Question: which of 9 crystals of three elements reaches a volume per atom of 15.020 Å³, to within 0.400 Å³? Candidates are run one after another with r2SCAN in VASP.

The mean atomic mass is already known for every candidate and is listed below.

```
candidate         mean atomic mass (u)
TiCdN2 (P3m1)                    47.07
MnCoPt6 (P4/mmm)                160.54
TaAlO4 (P2/c)                    45.32
Hg3SeS2 (Cm)                    124.14
Be3CuS4 (P-43m)                  27.35
YVO4 (I4_1/a)                    33.97
ZrHfSe4 (Pc)                     97.60
Pt8Si5Ge3 (Pm)                  119.93
CdSiO3 (Cm)                      37.70
```

In earlier results for crystals of three elements, the ones with a higher mean atomic mass have mostly had a larger volume per atom too. We use this to pick the next candidate.

A first calculation for YVO4 gives a volume per atom of 11.827 Å³.

Too low. We move to a higher mean atomic mass and try TiCdN2 (47.07 u), which gives 12.175 Å³.

From the last two results, a straight line suggests a mean atomic mass of roughly 154.17 u. We try MnCoPt6 (160.54 u), the nearest remaining, and get 14.776 Å³.

So this is the crystal we were looking for.